The goal is the strain along [1-100] under uniaxial stress at which HfS2 (CdI2 type) has a minimum direct gap of 1.691 eV, to within 0.002 eV. Each run uses LDA (VWN) in FLEUR. The structures were relaxed beforehand with r2SCAN+D3(BJ). The choice of setting is limited to 0, +1, +2 and +3 %.

Start at 0 %. This gives 1.697 eV.

The result is too high, and the first run sat at the edge of the range. So only one direction is left. Running +1 % gives 1.691 eV.

At +1 % we have 1.691 eV, close enough to 1.691 eV. The search ends after two runs.